# Share of Ga replaced by Al at which GaAs (zinc blende) attains the wanted band gap

At which share of Ga replaced by Al does the band gap of GaAs (zinc blende) come to 1.2 eV, within 0.1 eV? This is answered by PBE calculations carried out in GPAW 26.7.0. Calculations can be carried out only at 25, 50, 75 and 100 %.

At 50 %, a value of 0.8 eV is obtained.

The value is too low. To find which way to go, a run at 75 % is made, giving 1.0 eV.

A straight line through the last two runs reaches the target at about 100 %. The nearest available setting is 100 %, which gives 1.5 eV.

The search ends without a match. The results for 75 % and 100 %, which are adjacent settings, bracket 1.2 eV, yet both fall outside the tolerance. 75 % comes closest, at 1.0 eV. Linear interpolation places the target at roughly 85 %.

The runs are summarised in the following table, in order of execution.

\begin{tabular}{lr}
\hline
share replaced (\%) & band gap (eV) \\
\hline
50 & 0.8 \\
75 & 1.0 \\
100 & 1.5 \\
\hline
\end{tabular}